Target: distance to the site's neighbours of 2.650 Å for LiGaTe2 (R3m), within 0.010 Å. Setting to vary: share of Li replaced by Hg. Calculations with PET-MAD-S 1.6+D3(BJ) in UPET. We can compute at 0, 7.69, 14.29 and 25 % and at no other settings.

Initial setting 7.69 %. Got 2.825 Å. Too high. One run does not show which way to go. Second run at 25 %: 2.840 Å. Wrong direction. Next: 0 %, on the other side. It gives 2.643 Å. Close enough to 2.650 Å. Search done after three runs.